The aim is to find, among 11 crystals that contain antimony, one with an effective electron mass of 0.10 mₑ, within 0.02 mₑ. Candidates are calculated one by one with PBE in CP2K 2026.2. Geometries were taken from a prior relaxation with PBEsol.

Candidates and their band gap, from prior calculations:

| candidate | structure | band gap (eV) |
|---|---|---|
| Al2SbAs | F-43m | 0.5 |
| Sr2NbSbO6 | Amm2 | 2.7 |
| Al2In3SbAs4 | Cm | 0.4 |
| SrSb2O6 | P-31m | 3.0 |
| B3Sb2As | Imm2 | 0.7 |
| Ga5SbAs2P2 | I-4m2 | 0.5 |
| HfFe2MoSb2 | R3m | 0.4 |
| Al2SbAs | P3m1 | 0.3 |
| Li2TaSbO6 | R-3 | 3.0 |
| NaSbO3 | R-3 | 2.9 |
| Cs4NaLiSb2Cl12 | I4/mmm | 1.0 |

Earlier results for crystals that contain antimony show that those with a larger band gap mostly have a larger effective electron mass. This guides the choice.

For NaSbO3, the first candidate, the effective electron mass comes out as 0.39 mₑ.

The result exceeds the target. Next is a crystal with a smaller band gap, Sr2NbSbO6 (2.7 eV), which gives 1.80 mₑ.

With Sr2NbSbO6, the result went the wrong way, so the band gap is not all that counts. The search goes on from here. To bring the value down, Al2SbAs (P3m1) is taken next, with a smaller band gap of 0.3 eV. It gives 0.10 mₑ.

This is the crystal sought, and the search ends.